The biaxial strain in the (11-20) plane that gives HfZn2SnO6 (R3) a chosen band gap

At which biaxial strain in the (11-20) plane does the band gap of HfZn2SnO6 (R3) reach 2.566 eV? A deviation of 0.009 eV is allowed. The runs use PBEsol in VASP. The settings at which a calculation may be performed are restricted to -0.8, 0, +0.8 and +1.6 %.

At 0 %, the first run yields 2.629 eV. The value is above the target. The direction is not yet known. A second run at +1.6 % gives 2.478 eV. A linear estimate puts the target near +0.67 %. The nearest setting available is +0.8 %. There the result is 2.560 eV. This result is within the tolerance. In total the search used three runs.